Calculations with r2SCAN in the unnamed code are used to search 10 crystals of space group P1 for one with a minimum optical phonon frequency of 35 cm⁻¹, within 5 cm⁻¹. Only one candidate is calculated at a time. The following values of the volume per atom are available from earlier calculations.

| candidate | volume per atom (Å³) |
|---|---|
| Si2GeN4 | 11.055 |
| ScGaSiGeO7 | 11.261 |
| Li2ZnGeTe2Se2 | 26.523 |
| ZnCu2GeTe2Se2 | 24.385 |
| ZnAg2GeTe2Se2 | 27.565 |
| AlTlCu2SeS3 | 21.023 |
| ZnAu2GeTe2Se2 | 27.543 |
| Si9Ge3N16 | 10.908 |
| AlGaCu2SeS3 | 19.229 |
| Si2GeSnO8 | 15.152 |

Earlier results for crystals of space group P1 show that those with a larger volume per atom mostly have a lower minimum optical phonon frequency. This is used to guide the choice of the next candidate. The first candidate chosen is ZnAg2GeTe2Se2. Its minimum optical phonon frequency is calculated as 25 cm⁻¹. The value lies below the target. A candidate with a smaller volume per atom is therefore needed, and Li2ZnGeTe2Se2, with 26.523 Å³, is calculated, giving 55 cm⁻¹. If the last two results are joined by a straight line, the target corresponds to a volume per atom of roughly 27.218 Å³. Among those not yet calculated, ZnAu2GeTe2Se2 (27.543 Å³) is nearest, and the result is 34 cm⁻¹. The crystal sought has thus been found, after three runs.